# Search for a given bulk modulus among crystals of space group P-42m

Calculations with PBE in VASP, done one candidate at a time, are used to find which of 13 crystals of space group P-42m has a bulk modulus of 151 GPa within 5 GPa.

From earlier calculations, the mean nearest-neighbour distance of every candidate is already known:

```
candidate   mean nearest-neighbour distance (Å)
ScAlGa2N4                                  1.96
ZnCdHg2S4                                  2.46
Al2GaInSb4                                 2.73
Zn6BeCdS8                                  2.30
Si6SnPb                                    2.46
AlGaIn2N4                                  2.00
AlGaIn2Sb4                                 2.75
Zr2HfSnO8                                  2.07
CaZn6CdS8                                  2.41
ScAl2InN4                                  1.98
Si6GeSn                                    2.42
Al4SbAsP2                                  2.46
B4SbAs2P                                   2.06
```

In earlier results for crystals of space group P-42m, crystals whose mean nearest-neighbour distance is larger mostly had a lower bulk modulus. The search follows this rule within the family.

A first calculation, for Si6GeSn, yields 75 GPa.

With the result too low, B4SbAs2P is chosen for its smaller mean nearest-neighbour distance of 2.06 Å. It returns 127 GPa.

Since the result falls short of the target, ScAlGa2N4 follows, its mean nearest-neighbour distance being smaller at 1.96 Å. The result is 164 GPa.

From a linear estimate the target lies near a mean nearest-neighbour distance of 2.00 Å. Among the candidates left, AlGaIn2N4 at 2.00 Å is closest. It returns 149 GPa.

Here the crystal that was looked for is found, and no further candidates are needed.